## Which of the crystals of space group P4_322 has the wanted lattice parameter a

The aim is to find, among 12 crystals of space group P4_322, one with a lattice parameter a of 6.38 Å, within 0.02 Å. Candidates are calculated one by one with PBE+U in VASP 6.6.1.

The mean atomic mass of each candidate is already known:

```
candidate  mean atomic mass (u)
TaCrAgO4                     58
NaMnRuO4                     35
VHgSbO4                      62
NaTaCoO4                     47
NbNiAgO4                     46
NaNbMnO4                     34
VAgBiO4                      62
NbFeCuO4                     39
ZnCrCdO4                     42
TaMnCuO4                     52
TaMnTlO4                     72
ZnCoSbO4                     44
```

Among crystals of space group P4_322, a higher mean atomic mass has mostly gone with a larger lattice parameter a in earlier results. The choice follows this trend.

First: VAgBiO4. Result: 6.70 Å.

Since the value is too high, NaTaCoO4 is tried next for its lower mean atomic mass of 47 u. It gives 6.36 Å.

This is the crystal that was looked for, so the search ends.